The aim is to find, among 10 crystals that contain copper, a crystal whose maximum atomic spin moment is 6.93 μB to within 0.20 μB. Each candidate is calculated in turn with PBE+U using VASP 6.6.1. The candidates and their volumes per atom, as obtained in earlier calculations, are as follows:

| candidate | volume per atom (Å³) |
|---|---|
| InFeCu2F7 (Imma) | 14.2 |
| EuCu2GeS4 (P3_121) | 21.1 |
| VFeCuO4 (C222_1) | 11.4 |
| Mn7CuPt2O12 (C2) | 12.7 |
| MnCoCuO4 (Cmcm) | 10.8 |
| V2Cu3AgF12 (Cmmm) | 13.5 |
| V2CuAgO6 (Cmcm) | 10.5 |
| BaCoCuF7 (C2) | 13.8 |
| Gd2Al12Cu (P4/nbm) | 19.3 |
| Ni3CuO2F6 (P2_1/c) | 11.4 |

The choice of candidates is guided by earlier results for crystals that contain copper, in which a larger volume per atom has mostly gone together with a larger maximum atomic spin moment. The search begins with Ni3CuO2F6, for which the maximum atomic spin moment is 1.87 μB. That is too low, so the next candidate should have a volume per atom that is larger: EuCu2GeS4, with 21.1 Å³. It gives 6.74 μB. That matches the target of 6.93 μB, and the search ends after two runs.